Search over pressure for a prescribed maximum zone-centre phonon frequency without LO shift in AlRu (CsCl type)

The aim is to find the pressure at which the maximum zone-centre phonon frequency without LO shift of AlRu (CsCl type) equals 354 cm⁻¹ to within 1 cm⁻¹. Calculations were performed with SCAN in VASP 6.6.1. Within this data set, the setting takes the values 0, 2, 4 and 6 GPa only.

A first run was made at 0 GPa. It gives 338 cm⁻¹. An end setting was used first and its value is too low. Only one side is left to search, and 2 GPa comes next, with 343 cm⁻¹. A straight line through the last two runs reaches the target at about 6.4 GPa. The nearest available setting is 6 GPa, which gives 354 cm⁻¹. This is within the tolerance, and the search ends after three runs.